Which share of Hf replaced by Nb gives HfC (rock salt) a longitudinal speed of sound of 6.320 km/s? We accept any result within 0.100 km/s. To find out, we run PBEsol calculations in VASP 6.6.1. Only the following settings can be chosen for a run: 0, 25, 50 and 100 %.

Let us start with 100 %. The result is 8.681 km/s.

The first run sat at one end of the range of settings, and its result came out too high. That leaves settings on one side only. The next run, at 50 %, gives 7.291 km/s.

A linear estimate from the last two runs points to about 15 %. We cannot use that exact value. The closest setting is 25 %, and it gives 6.808 km/s.

We moved in the right direction, but not far enough. The next run is further on, at 0 %. It gives 6.269 km/s.

This is within the tolerance. So the search stops here.